I want to find, among 8 films that contain oxygen, one with an electron affinity of 3.44 eV, within 0.20 eV. I compute the candidates one after another with vdW-DF2 in SIESTA. The geometries had been relaxed with PBE before I ran these calculations.

For each candidate the band gap is available from earlier calculations and is listed here.

```
candidate       crystal structure    film  band gap (eV)
SiGeO4(110)                C222_1  10.2 Å          3.735
BaSeO4(100)                  Pnma  13.7 Å          3.329
KCaCO3F(11-20)              P-6m2   7.7 Å          3.761
GeSnO4(010)                  Cmmm   6.6 Å          1.073
MgTi2O5(001)                 Cmcm   5.1 Å          2.677
LiNbO3(10-11)                 R-3  13.0 Å          3.579
TiGeO4(010)                  Cmmm   9.8 Å          0.608
TiVO4(010)                   Cmmm   6.6 Å          0.174
```

In earlier results for films that contain oxygen, the ones with a larger band gap have mostly shown a smaller electron affinity. This guides which candidate I try next. My first calculation is for GeSnO4(010). It gives 6.78 eV. Since the result exceeds the target, I choose KCaCO3F(11-20), with a larger band gap of 3.761 eV. It yields 2.12 eV. I estimate with a straight line through the last two results that the target lies at a band gap of about 3.000 eV. The nearest remaining candidate, MgTi2O5(001) (2.677 eV), gives 3.45 eV. This is the crystal sought. The search is complete.